## Selection of films that contain rhodium by density of states near the Fermi level

Which of 12 films that contain rhodium has a density of states near the Fermi level of 1.415 states/eV per atom, within a tolerance of 0.070 states/eV per atom? To answer this, the density of states near the Fermi level is computed for each candidate in turn with PBE in the unnamed code. For each candidate the mean nearest-neighbour distance is known from prior calculations, as set out below.

```
candidate          crystal structure                     film  mean nearest-neighbour distance (Å)
AlRh(110)                  CsCl type                    8.5 Å                                 2.55
Co2Pt3Rh(101)                 P4/mmm                    7.9 Å                                 2.56
PtRh(101)                     P4/mmm                   15.8 Å                                 2.74
CoRh(10-10)                     R-3m                    4.6 Å                                 2.46
Co4NiRh2(100)                   Imm2                    6.5 Å                                 2.44
NiPdRh(0001)                       –  14 Å, Ni at the surface                                 2.61
Pd5Rh(10-10)                       –  14 Å, Rh at the surface                                 2.70
Co2Rh3Ir(100)                      –  13 Å, Co at the surface                                 2.60
Co4Ni2Rh(11-20)                  R3m                    5.1 Å                                 2.40
Li2Ga4PtRh(10-10)               R-3m                    3.8 Å                                 2.54
Al5Cu3Rh2(010)                    Cm                    8.2 Å                                 2.48
Pd2Rh(0001)                CdI2 type                   20.2 Å                                 2.73
```

Earlier results for films that contain rhodium show that those with a larger mean nearest-neighbour distance mostly have a higher density of states near the Fermi level, and this tendency guides the choice of candidates. The first calculation concerns AlRh(110) and yields a density of states near the Fermi level of 0.419 states/eV per atom. The value lies below the target. The next candidate is therefore PtRh(101), with a larger mean nearest-neighbour distance of 2.74 Å, and its calculation yields 1.915 states/eV per atom. A straight line through the last two results places the target at a mean nearest-neighbour distance of about 2.68 Å. Among the remaining candidates, Pd5Rh(10-10) comes nearest, with 2.70 Å, and gives 2.152 states/eV per atom. Against the expectation from the rule of thumb, Pd5Rh(10-10) gives a value further from the target. The mean nearest-neighbour distance is therefore not the sole factor, and the search proceeds. Since the value exceeds the target, the search turns to a crystal with a smaller mean nearest-neighbour distance, namely Co2Pt3Rh(101) (2.56 Å). The result is 1.463 states/eV per atom. With this value the search is complete, as this crystal meets the requirement.